# Matching a target ionisation energy among films that contain oxygen

Among 11 films that contain oxygen, which one reaches an ionisation energy of 5.668 eV, within 0.100 eV? Calculations with PBEsol in VASP go through them one at a time. The table below shows each candidate's mean nearest-neighbour distance, as found in earlier calculations.

```
candidate       crystal structure    film  mean nearest-neighbour distance (Å)
TaBO4(110)               I4_1/amd   6.6 Å                                 1.58
GeSnO4(100)                Pmn2_1   4.6 Å                                 1.82
MgSnO2(010)                P2_1/m   5.3 Å                                 2.01
NaNO2(010)                   Imm2   8.1 Å                                 1.55
TeO2(010)              P2_12_12_1   7.4 Å                                 1.89
Mg2CdO3(100)                 C2/m  19.8 Å                                 2.12
TiGeO4(100)                 I-4m2   5.6 Å                                 1.83
NbNO(010)                  P2_1/c  10.0 Å                                 1.97
Ta2O5(010)                   Pmmn  19.5 Å                                 1.93
SiGeSn2O8(010)               Cmm2   9.6 Å                                 1.84
Y2Si2O7(110)                 C2/m   5.4 Å                                 1.74
```

Among films that contain oxygen, a larger mean nearest-neighbour distance has mostly gone with a lower ionisation energy in earlier results. That is used here to pick candidates. First up is MgSnO2(010), which gives 4.517 eV. Since the value falls short, we turn to SiGeSn2O8(010), with a smaller mean nearest-neighbour distance of 1.84 Å. The result is 7.163 eV. A linear estimate from the last two results points to a mean nearest-neighbour distance of about 1.94 Å. The closest remaining candidate is Ta2O5(010) (1.93 Å), which gives 5.637 eV. This crystal meets the target, so the search is done.